At which pressure does the density of LiC (Immm) come to 2.09 g/cm³, within 0.04 g/cm³? We determine this with PBEsol in the unnamed plane-wave code. Only the settings -2, -1, 0, 1.8, 4.2, 9, 18, 30, 45 and 60 GPa are open to calculation.

The first run, at 0 GPa, gives 1.38 g/cm³. So far the result is too low, and pressure raises the density. The search therefore continues with 4.2 GPa and obtains 1.50 g/cm³. Drawing a straight line through the last two results, we expect the target at about 24.8 GPa. The nearest setting, 30 GPa, yields 1.98 g/cm³. This moves toward the target without reaching it, so the next run lies further on, at 45 GPa. It gives 2.17 g/cm³. No available setting meets the target. The neighbours 30 GPa and 45 GPa bracket 2.09 g/cm³, yet both miss it by more than the tolerance. 45 GPa comes closest, at 2.17 g/cm³, and linear interpolation places the target near 38.7 GPa.